Among 13 crystals of the NiAs type, one with a density of 6.19 g/cm³, within 0.20 g/cm³, is wanted. The calculations are done with PBE in Quantum ESPRESSO, candidate by candidate. Here are the candidates with their mean atomic mass, which is known in advance.

```
candidate  mean atomic mass (u)
SiPb                      117.6
RuGe                       86.8
HfC                        95.3
NbAs                       83.9
SiSn                       73.4
SiGe                       50.4
GeSn                       95.7
PdSe                       92.7
CrTe                       89.8
VP                         41.0
BaO                        76.7
TiTe                       87.7
LiAg                       57.4
```

For crystals of the NiAs type, a higher mean atomic mass has mostly gone together with a higher density in earlier results, and this helps us decide which candidate to try. The first candidate is HfC, with a density of 11.87 g/cm³. That is too high. Moving to a lower mean atomic mass, we take VP, whose mean atomic mass is 41.0 u. Its result is 5.09 g/cm³. The linear estimate from the last two results is a mean atomic mass of about 49.8 u. The closest remaining candidate is SiGe, with 50.4 u, and it yields 4.55 g/cm³. For SiGe, the value moved away from the target, contrary to the rule of thumb. This shows that the mean atomic mass does not decide everything, and we continue. Since the result is below the target, we look for a higher mean atomic mass. SiSn, at 73.4 u, gives 5.33 g/cm³. Too low. The next choice is NbAs, with a higher mean atomic mass of 83.9 u, and it yields 7.74 g/cm³. Drawing a straight line through the previous two points, the target should be near a mean atomic mass of 77.1 u. The nearest remaining candidate is BaO, at 76.7 u, which gives 6.01 g/cm³. With a result this close to 6.19 g/cm³, this crystal is the answer, found after six runs.